We look for the biaxial strain in the (110) plane at which the density of NbRh3 (Cu3Au type) reaches 10.792 g/cm³ within 0.050 g/cm³, and answer this with PET-OMat-S calculations in UPET 0.3.1. The available settings are -3, -1.5, 0, +1.5 and +3 %, and no others.

At 0 %, the first run yields 11.256 g/cm³.

So far the result is too high, and stretching a crystal usually lowers its density. The search therefore continues with +3 % and obtains 10.783 g/cm³.

This lies within the tolerance of the target, so the search ends.